## Tuning Al2CuAuSe4 (I-4) to a target band gap by way of the pressure

The question is at which pressure the band gap of Al2CuAuSe4 (I-4) comes to 0.527 eV, within 0.010 eV. It is settled by PBEsol calculations run in GPAW 26.7.0. Relaxation was done separately, with HSE06, ahead of these calculations. We can run at 0, 1, 2 and 4 GPa, nothing in between.

A first calculation at 0 GPa yields 0.469 eV. Result too low at the extreme setting used first. Only one side is left to try, starting with 1 GPa: 0.534 eV.

Close enough to 0.527 eV, and the search stops here. An interpolation between runs puts exactly 0.527 eV at about 0.89 GPa.